Search over biaxial strain in the (0001) plane for a chosen maximum zone-centre phonon frequency without LO shift of GaN (wurtzite)

This search looks for the biaxial strain in the (0001) plane that brings the maximum zone-centre phonon frequency without LO shift of GaN (wurtzite) to 664.39 cm⁻¹, to within 1.00 cm⁻¹, using PBEsol calculations in VASP. The workflow accepts -1.6, -0.8, 0, +0.8 and +1.6 % as settings and no others.

The search starts at 0 %, where the result is 677.13 cm⁻¹. The value is above the target, and the direction is not yet known. A second run is made at +0.8 %, giving 670.46 cm⁻¹. A straight line through the last two runs reaches the target at about +1.53 %. The nearest available setting is +1.6 %, which gives 664.33 cm⁻¹. This is within the tolerance of the target, and the search ends after three runs.